Goal: find the pressure at which the lattice parameter a of InBi3S6 (R3m) reaches 3.9244 Å, within 0.0010 Å. Calculations with MACE-MPA-0+D3(BJ) in MACE answer this. We can run at 0, 0.5, 1 and 1.5 GPa, nothing in between.

At 0 GPa the result is 3.9354 Å.

Next run: 1 GPa, chosen because the value is too high and pressure usually shortens the lattice parameters. It gives 3.9144 Å.

Following a straight line through the last two runs, about 0.52 GPa should hit the target. At 0.5 GPa, the nearest setting available, the result is 3.9243 Å.

This is within the tolerance, so the search ends.